At what biaxial strain in the (001) plane does the strain normal to the plane of WO3 (P2_1/c) come to -0.9 %, give or take 0.1 %? This search answers the question with PBE calculations run in SIESTA 5.4.2. Runs are available at -1.6, -0.8, +0.8 and +1.6 % and at no other settings.

The first run, at -0.8 %, gives 0.4 %. The value obtained so far is too high. Since a crystal that is stretched in a plane usually gets thinner across it, the next run uses +0.8 %, which gives -0.4 %. From the last two results, a linear estimate places the target at roughly +1.80 %. The run at +1.6 %, the nearest available setting, yields -0.9 %. This is within the tolerance, so the search is complete.